The task is to find which of 14 point defects in crystals that contain nitrogen has a substitution energy of 3.0 eV, within 0.3 eV. The substitution energy is calculated for one candidate at a time with PBEsol in VASP 6.6.1.

The following table lists the change in volume per atom for each candidate, taken from earlier calculations.

```
candidate,crystal structure,defect,change in volume (%)
Ga3InN4,P3m1,"Sn-doped, cell of 32 atoms",2.41
AlGa3P2N2,P3m1,"Se-doped, cell of 32 atoms",5.85
ZrTi4N5,I4/m,"O-doped, cell of 30 atoms",0.29
YSc2N3,I4/mmm,"O-doped, cell of 30 atoms",-0.35
TiN,rock salt,"V-doped, cell of 32 atoms",-0.59
GaAlN2,Cm,"In-doped, cell of 36 atoms",2.29
Ti2AlN,P6_3/mmc,"Ge-doped, cell of 32 atoms",-0.55
Ga2CdGeN4,I-4,"Hg-doped, +1.5% biaxial strain in the (001) plane, cell of 32 atoms",0.29
W4MoN5,P-6m2,"C-doped, cell of 40 atoms",0.13
ScGaInN3,P3m1,"Zn-doped, cell of 24 atoms",0.42
NaPN2,I-42d,"Ge-doped, cell of 32 atoms",3.07
Al3Ga2In3N8,P3m1,"Cd-doped, cell of 48 atoms",1.26
YSc2AlN4,Cm,"O-doped, cell of 32 atoms",-0.72
HfTiN2,P4/mmm,"Bi-doped, cell of 32 atoms",3.03
```

Among point defects in crystals that contain nitrogen, a larger change in volume per atom mostly goes with a higher substitution energy, according to earlier results. This guides the choice of candidates. Calculation of Hg-doped Ga2CdGeN4 comes first and gives 1.2 eV. With the value too low, Cd-doped Al3Ga2In3N8 follows, with a larger change in volume per atom of 1.26 %. It yields 3.2 eV. With this value inside the tolerance, the crystal is the one sought, and the workflow finishes after two runs.